The target is a mean nearest-neighbour distance of 2.920 Å, within 0.040 Å. There are 15 crystals that contain caesium to choose from. Each is calculated in turn with PBEsol in VASP.

For each candidate, the known mean atomic mass is shown in the table.

```
candidate            structure  mean atomic mass (u)
CsCuCl3               P6_3/mmc                  60.6
Cs2TiAg2Se4           P4_2/mcm                  93.9
Cs2Pb2I3Cl3              P-4m2                 116.7
Cs2KBiCl6                Fm-3m                  72.7
Cs4MgAs2Cl12              R-3m                  59.5
Cs2InAgBr6              P4/mmm                  96.8
Cs2CdPbBr6              P4/mmm                 106.5
CsCrBr3                   C2/m                  84.9
CsS                      P-62m                  82.5
Cs2YAgBr6                Fm-3m                  94.2
CsScNb2O7               P4/mmm                  43.2
CsZnPS4                    I-4                  51.1
CsHfF3        cubic perovskite                  73.7
CsSr2AsCl2               P-6m2                  75.7
CsPTeH2O3                   Cm                  42.7
```

Among crystals that contain caesium, a higher mean atomic mass mostly goes with a larger mean nearest-neighbour distance. This follows from earlier results and guides the search.

We start with Cs2TiAg2Se4, which gives 2.735 Å. This is too low, so the next candidate has a higher mean atomic mass: Cs2CdPbBr6, with 106.5 u. It gives 3.003 Å. A straight line through the last two points suggests a mean atomic mass of about 102.6 u. The candidate left that comes nearest is Cs2InAgBr6, with 96.8 u. It gives 2.899 Å. This crystal is the one we looked for. The search ends here.